This search goes through 13 crystals of space group I-4m2 to find a minimum direct gap of 0.72 eV, within 0.09 eV. We calculate the minimum direct gap with PBE in VASP 6.6.1 for one crystal at a time. For each candidate, the formation energy is already known from earlier calculations:

```
candidate	formation energy (eV/atom)
Al2GaP2N	-0.59
YGeSbS4	-0.80
Si2Sn	0.15
Zn4CdSe5	-0.68
Zn3Se2S	-0.73
LuNbSi2O8	-2.89
Mg5Se3S2	-1.31
MgCd4TeS4	-0.73
ScAgSO	-1.40
Y2AlInN4	-0.92
ZrSi6C7	-0.15
In5AsP4	-0.23
Zn2CdS3	-0.73
```

The choice follows a trend from earlier results for crystals of space group I-4m2: those with a higher formation energy mostly have a smaller minimum direct gap.

We begin with LuNbSi2O8 and obtain 2.79 eV. The result lies above the target. We therefore turn to Mg5Se3S2, whose formation energy of −1.31 eV/atom is higher, and obtain 2.71 eV. A higher formation energy should bring the value down, so we try Si2Sn (0.15 eV/atom) and find 0.34 eV. Joining the last two results by a straight line, we expect the target at a formation energy of about −0.08 eV/atom. ZrSi6C7, at −0.15 eV/atom, lies nearest and gives 0.74 eV. So the search ends here, with the crystal it looks for.